For Au2Pb (cubic Laves), we search for the biaxial strain in the (001) plane that gives a mean nearest-neighbour distance of 2.968 Å within 0.002 Å. The calculations use r2SCAN in VASP. Only the settings -1.5, -1, -0.5 and 0 % are open to calculation.

The search begins at 0 %, where the result is 3.008 Å. The current result is too high. It is known that stretching a crystal usually moves its atoms apart. The search accordingly steps to -1 %, where the value becomes 2.980 Å. The last two runs, joined by a straight line, point to about -1.43 %. At -1.5 %, the nearest available setting, the result is 2.967 Å. This lies within the tolerance of the target, so the search ends.

The following table summarises all of these runs in the sequence in which they are carried out.

| strain (%) | mean nearest-neighbour distance (Å) |
|---|---|
| 0 | 3.008 |
| -1 | 2.980 |
| -1.5 | 2.967 |